At what biaxial strain in the (001) plane does the maximum zone-centre phonon frequency without LO shift of NbP (I4_1md) reach 277.21 cm⁻¹, to within 0.40 cm⁻¹? We answer this with MACE-MPA-0 calculations in MACE 0.3.16. Calculations are available only at -0.5, 0, +0.5 and +1 %, so the answer has to be one of these settings.

Starting at 0 %, we find 279.96 cm⁻¹. The result lies above the target, and the direction is not yet known, so we add a run at -0.5 %. It gives 283.55 cm⁻¹. A linear estimate based on the last two results gives about +0.38 %. The closest setting available is +0.5 %, and there the result is 277.06 cm⁻¹. This is within the tolerance, so the search ends here.